Finding a target ionisation energy within films with (11-20) faces that contain antimony

The task is to find, among 13 films with (11-20) faces that contain antimony, a crystal whose ionisation energy is 4.62 eV, within 0.06 eV. Each candidate is calculated in turn with PBE as implemented in VASP.

Values of the mean nearest-neighbour distance are already available for all candidates from earlier calculations and are summarized in the following table.

```
candidate            crystal structure    film  mean nearest-neighbour distance (Å)
In3SbP2(11-20)                    P3m1   4.4 Å                                 2.57
K2Sn2SbAs(11-20)                  P3m1   4.3 Å                                 2.93
B3SbP2(11-20)                     P3m1   6.8 Å                                 1.98
AlInSbP(11-20)                     R3m   6.4 Å                                 2.52
Al4GaSbAs4(11-20)                  R3m   8.3 Å                                 2.49
Al2Ga3Sb3As2(11-20)                R3m   8.5 Å                                 2.57
In5SbAsP3(11-20)                   R3m   4.3 Å                                 2.57
Al2Ga3Sb5(11-20)                   R3m   4.4 Å                                 2.65
GaInSbP(11-20)                    P3m1   6.4 Å                                 2.52
AlGa4Sb5(11-20)                    R3m   6.6 Å                                 2.69
GaAlSb2(11-20)                    P3m1  11.0 Å                                 2.67
SrZn2Sb2(11-20)                  P-3m1   6.8 Å                                 2.81
Al5Sb2P3(11-20)                    R3m   6.1 Å                                 2.42
```

The choice of the next candidate follows a tendency seen in earlier results for films with (11-20) faces that contain antimony, where a larger mean nearest-neighbour distance mostly goes with a lower ionisation energy. For In3SbP2(11-20), the first candidate, the ionisation energy comes out as 5.18 eV. Since the result is too high, the next candidate should have a larger mean nearest-neighbour distance. We choose SrZn2Sb2(11-20), with 2.81 Å, and obtain 3.80 eV. From the last two results, a linear estimate suggests a mean nearest-neighbour distance of about 2.67 Å. We therefore calculate GaAlSb2(11-20), whose mean nearest-neighbour distance of 2.67 Å is the closest left, and obtain 4.82 eV. A linear estimate from the last two results places the target near a mean nearest-neighbour distance of 2.70 Å. The closest remaining candidate is AlGa4Sb5(11-20) (2.69 Å), which yields 4.65 eV. No further crystals need to be examined, since this one meets the target within the tolerance.